Which of 14 crystals that contain aluminium has a density of 4.60 g/cm³, within 0.10 g/cm³? The density is computed one candidate at a time with PBEsol in VASP 6.6.1.

Known mean atomic mass of each candidate:

| candidate | mean atomic mass (u) |
|---|---|
| Al3Co4SiGe4 (I-42m) | 53 |
| Al3Tl3SbAs2P3 (P31m) | 88 |
| AlGaIn2N4 (Cm) | 48 |
| AlTe (rock salt) | 77 |
| Al4GaP5 (Cm) | 33 |
| Li2AlFeO4 (Pmn2_1) | 20 |
| Sc3Ta3Al2N2 (Amm2) | 76 |
| Al4InN5 (R-3m) | 29 |
| AlBAsN (Pmm2) | 32 |
| Ti2AlFeO6 (R-3) | 27 |
| AlGa2Ag3S6 (P31c) | 57 |
| ScAl2GaO6 (R32) | 26 |
| Al2GaCu3O6 (C2/m) | 34 |
| Al4AsP3 (I-42m) | 34 |

For crystals that contain aluminium, previous calculations show mean atomic mass and density mostly rising together: a higher mean atomic mass, a higher density. The choice follows from that.

First up: AlGa2Ag3S6, giving 5.19 g/cm³. Too high. A lower mean atomic mass should help, so AlGaIn2N4 (48 u) comes next and yields 6.07 g/cm³. The result of AlGaIn2N4 moved away from the target, so the mean atomic mass is only part of the picture. Since the value is too high, the next candidate is ScAl2GaO6, whose mean atomic mass is lower (26 u). Result: 4.58 g/cm³. This crystal fits, so the search stops.